This entry looks for the biaxial strain in the (0001) plane at which MgZn2O3 (P-3m1) has a density of 5.332 g/cm³, within 0.010 g/cm³. The runs use SevenNet-0 in SevenNet. The choice of setting is limited to 0, +1.5, +3 and +4.5 %.

The first run, at 0 %, gives 5.617 g/cm³. The value so far is too high. It is known that stretching a crystal usually lowers its density. The next setting is therefore +3 %. It gives 5.426 g/cm³. The next setting comes from a straight line through the last two runs, which gives about +4.5 %. The nearest available choice is +4.5 %. The run there gives 5.338 g/cm³. This is within the tolerance of the target. The search ends.